Which of the crystals that contain silicon has the wanted density

The task is to find, among 10 crystals that contain silicon, one with a density of 8.769 g/cm³, to within 0.200 g/cm³. Each candidate is calculated separately with HISS+SOC in the unnamed code.

For all candidates the mean atomic mass is known beforehand. The table below gives it.

| candidate | structure | mean atomic mass (u) |
|---|---|---|
| TiNiSi2 | Pmn2_1 | 40.7 |
| HfTi2MoSi4 | Pm | 60.3 |
| HfNiSi2 | Pmn2_1 | 73.3 |
| AuSi | NiAs type | 112.5 |
| ZrHfTi2Si4 | Pm | 59.7 |
| W4Si3Ge5 | Imm2 | 98.6 |
| HfTi2NiSi4 | Pm | 55.7 |
| NiPtSi2 | Pmn2_1 | 77.5 |
| ZrSi2 | Cmcm | 49.1 |
| ZrNiSi2 | Pmn2_1 | 51.5 |

Within crystals that contain silicon, the density has mostly been higher where the mean atomic mass is higher, according to earlier results. This rule, limited to crystals that contain silicon, steers the choice of candidates.

The search starts with ZrNiSi2, which gives 6.098 g/cm³. Because this is too low, we try HfNiSi2, which has a higher mean atomic mass (73.3 u), and obtain 8.841 g/cm³. This crystal is the one that was looked for, so the search ends here.